This report tracks a search: we vary the strain along [110] under uniaxial stress for In5As4P (I-4m2) until its volume per atom reaches 27.542 Å³ within 0.020 Å³, calculating with PBEsol in VASP. At present the workflow accepts just the settings -1.5, 0, +1.5 and +3 %.

At 0 %, the first calculation yields 27.662 Å³. The current value is too high, and stretching a crystal usually gives it more volume. The next run therefore uses -1.5 % and returns 27.549 Å³. This falls within the tolerance, which completes the search in two runs.